The question addressed is which strain along [111] under uniaxial stress gives In4AsN3 (P-43m) a volume per atom of 18.431 Å³ to within 0.009 Å³. The answer comes from a series of SCAN calculations in VASP. No runs can be made between the listed settings, which are 0, +0.75, +1.5 and +2.25 %.

A first calculation at +0.75 % yields 18.299 Å³.

It is known that stretching a crystal usually gives it more volume. With the value so far too low, the workflow continues on the side this indicates and calculates +2.25 %, which yields 18.430 Å³.

The result is within the tolerance, so the workflow accepts it and stops the search.